Which of 11 crystals of four elements has a Debye temperature of 357.3 K, within 10.0 K? The Debye temperature is calculated with PET-OMat-S in UPET 0.3.1, one candidate at a time.

The table below gives the mean nearest-neighbour distance of every candidate, taken from earlier calculations.

| candidate | structure | mean nearest-neighbour distance (Å) |
|---|---|---|
| Al3Ga3In2N8 | Pm | 1.9508 |
| HfTaAlN3 | P3m1 | 2.1329 |
| Ti4PdPt3Ge4 | P-43m | 2.5839 |
| MnFe4Co3Pt2 | Pm | 2.4813 |
| YGaInP3 | C2/m | 2.6732 |
| Zn2CuAuGe2 | R3m | 2.5180 |
| ZnCd9Hg2S12 | Cm | 2.5266 |
| ZrHf3CN3 | R3m | 2.2675 |
| Cd12Te2Se9S | Cm | 2.6787 |
| Co2Ni2PdPt3 | Amm2 | 2.6275 |
| Al2GaSb2As | Imm2 | 2.5631 |

For crystals of four elements, earlier results suggest that a larger mean nearest-neighbour distance usually comes with a lower Debye temperature, so the choice follows that trend.

The search begins with Al3Ga3In2N8, and the result is 595.5 K. The value is too high. Moving to a larger mean nearest-neighbour distance, we calculate ZrHf3CN3, whose mean nearest-neighbour distance is 2.2675 Å, and obtain 509.5 K. The result is above the target. The next candidate should have a larger mean nearest-neighbour distance, and ZnCd9Hg2S12 (mean nearest-neighbour distance 2.5266 Å) gives 214.6 K. A linear estimate places the target near a mean nearest-neighbour distance of 2.4012 Å. The next candidate is MnFe4Co3Pt2 (2.4813 Å), the closest of those remaining, with a result of 353.8 K. Its result lies within the tolerance, so this is the crystal that was looked for.